We want the lattice parameter b of Si (C2/m) to be 3.834 Å, within 0.004 Å, and vary the share of Si replaced by Ga to get there. The calculations use r2SCAN in VASP. Possible runs are restricted to the settings 0, 3.12, 6.25 and 12.5 %.

At 12.5 % the result is 3.721 Å.

Next run: 3.12 %, which gives 3.836 Å. It was chosen because the first run used a setting at one end of the range and gave too low a value, so all remaining candidates lie on one side.

That is close enough to the target 3.834 Å, and the search ends after two runs.